Selecting from crystals of space group P4/mmm that contain fluorine by mean nearest-neighbour distance

The task is to find which of 8 crystals of space group P4/mmm that contain fluorine has a mean nearest-neighbour distance of 2.21 Å, within 0.02 Å. The mean nearest-neighbour distance is calculated for one candidate at a time with SCAN in VASP 6.6.1.

We already have the mean atomic mass for all candidates, as listed here.

```
candidate	mean atomic mass (u)
GaH2F	22.7
ScH2F	16.5
NbSeF2	52.5
BaSrF4	50.2
NbOF2	36.7
NbSF2	40.7
InH2F	34.0
AlH2F	12.0
```

For crystals of space group P4/mmm that contain fluorine, earlier results suggest that the mean nearest-neighbour distance is mostly larger when the mean atomic mass is higher. The choice of candidates follows this trend.

For the first candidate, InH2F, the calculation gives 1.94 Å. The target lies above this result, so the search continues with BaSrF4, which has a higher mean atomic mass of 50.2 u. It yields 2.56 Å. A linear estimate based on the last two results points to a mean atomic mass of about 41.1 u. The nearest candidate still available is NbSF2, with 40.7 u. It gives 2.13 Å. At this point the search has run out of useful candidates. Based on what we have computed and on the rule we followed, the wanted crystal should have its mean atomic mass somewhere between 40.7 u and 50.2 u. None of the remaining candidates does. The closest we came was NbSF2, with 2.13 Å.